The aim is to find the biaxial strain in the (001) plane at which ZrNb2Pb3O9 (P4/mmm) has a volume per atom of 13.90 Å³, within 0.04 Å³. Method: r2SCAN in VASP. Runs are possible only at the following settings: -2, -1, 0, +1 and +2 %.

The search starts at 0 %, with a result of 13.72 Å³. The value so far is too low. Since stretching a crystal usually gives it more volume, the next setting is +2 %. It gives 14.10 Å³. A straight line through the last two runs reaches the target at about +0.9 %. The nearest available setting is +1 %, which gives 13.91 Å³. This is within the tolerance of the target, so the search ends.